Selection by mean nearest-neighbour distance within a set of crystals of four elements

We look for a crystal among 9 crystals of four elements whose mean nearest-neighbour distance is 2.5213 Å, to within 0.0300 Å. Each candidate is calculated in turn, using r2SCAN in VASP 6.6.1. The known mean atomic mass of each candidate is given in the following table.

| candidate | structure | mean atomic mass (u) |
|---|---|---|
| Mg5PbSe4S2 | Cm | 59.1 |
| SrAlSnH | P3m1 | 58.6 |
| LiHf2BiO6 | Fm-3m | 66.9 |
| ZnAlPS | R3m | 38.8 |
| HfTiV2Si4 | Pm | 55.1 |
| CuGe2Te2Se | Imm2 | 90.5 |
| NaScSe2O6 | Pnma | 32.2 |
| Al3GaPN3 | Cm | 28.0 |
| TiSi2SnO8 | C2 | 29.2 |

Earlier results for crystals of four elements show that those with a higher mean atomic mass mostly have a larger mean nearest-neighbour distance. This trend guides the choice of candidates.

We start with NaScSe2O6. The calculation gives 1.8177 Å. The target is higher than this result. A candidate with a higher mean atomic mass is therefore chosen. CuGe2Te2Se, at 90.5 u, gives 2.5191 Å. This crystal meets the requirement. The search ends after two runs.